This workflow looks for the share of Ag replaced by Na that brings the mean nearest-neighbour distance of AlAg2BS4 (I-4) to 2.171 Å, with a tolerance of 0.002 Å. The calculations use MACE-MPA-0 in MACE 0.3.16. Runs are available only at the following settings: 0, 25, 50, 75 and 100 %.

A first run is made at 0 %. It gives 2.149 Å. The first run used the setting at one end of the available range, and its result was too low. Only settings on one side of it remain, so the next run uses 25 %, which gives 2.154 Å. This is closer, but the target has not yet been reached. The next run continues in the same direction, at 50 %, and gives 2.171 Å. This result is within the tolerance, so the search ends here.